### Screening crystals of space group I4_1/amd for a target band gap

Task: among 16 crystals of space group I4_1/amd, find one with a band gap of 2.07 eV, within 0.20 eV. Method: optB88-vdW. Program: SIESTA. One candidate per run. Earlier calculations give the mean nearest-neighbour distance of each candidate. The table lists them.

<table>
<tr><th>candidate</th><th>mean nearest-neighbour distance (Å)</th></tr>
<tr><td>NaLuO2</td><td>2.2560</td></tr>
<tr><td>ScPO4</td><td>1.6605</td></tr>
<tr><td>BiVO4</td><td>1.8489</td></tr>
<tr><td>HfSiO4</td><td>1.7244</td></tr>
<tr><td>TiO2</td><td>1.9461</td></tr>
<tr><td>IrO2</td><td>1.9889</td></tr>
<tr><td>ScAsO4</td><td>1.8048</td></tr>
<tr><td>ZnCdO2</td><td>2.1207</td></tr>
<tr><td>CaZnO2</td><td>2.1158</td></tr>
<tr><td>ZrSiO4</td><td>1.7288</td></tr>
<tr><td>HfO2</td><td>2.0690</td></tr>
<tr><td>ZrO2</td><td>2.0859</td></tr>
<tr><td>LaVO4</td><td>1.8549</td></tr>
<tr><td>YVO4</td><td>1.8214</td></tr>
<tr><td>ScVO4</td><td>1.7892</td></tr>
<tr><td>MgZnO2</td><td>2.1189</td></tr>
</table>

Among crystals of space group I4_1/amd, a larger mean nearest-neighbour distance mostly goes with a smaller band gap, according to earlier results. We use this to choose the next candidate.

The first candidate, IrO2, gives 0.00 eV.

Too low. So the next candidate has a smaller mean nearest-neighbour distance. This is ZrSiO4, at 1.7288 Å. Result: 4.49 eV.

A straight line through the last two results puts the target at a mean nearest-neighbour distance of about 1.8690 Å. Closest among those left is LaVO4 (1.8549 Å), which gives 2.94 eV.

A linear estimate places the target near a mean nearest-neighbour distance of 1.9257 Å. The next candidate is TiO2 (1.9461 Å), the closest of those remaining, with a result of 2.02 eV.

This is the crystal we were looking for. No further candidate is needed.